Which biaxial strain in the (001) plane gives AlNi (CsCl type) a minimum optical phonon frequency of 266 cm⁻¹, within 1 cm⁻¹? We answer this with MACE-MPA-0 calculations in MACE 0.3.16. We treat the settings as a discrete list: -1.5, -0.75, +0.75 and +1.5 %. A run at any value outside this list is not possible.

Our first setting is -0.75 %. It gives 277 cm⁻¹. That is too high, and one run does not show which way to go, so we try +0.75 %. It gives 270 cm⁻¹. A linear estimate from the last two runs points to about +1.61 %. We run at +1.5 %, the closest setting we have, and get 265 cm⁻¹. That value lies close enough to the target, 266 cm⁻¹, and we stop after three runs.

Here are all the runs from this section, in the order we carried them out.

| strain (%) | min. optical phonon at Γ (cm⁻¹) |
|---|---|
| -0.75 | 277 |
| 0.75 | 270 |
| 1.5 | 265 |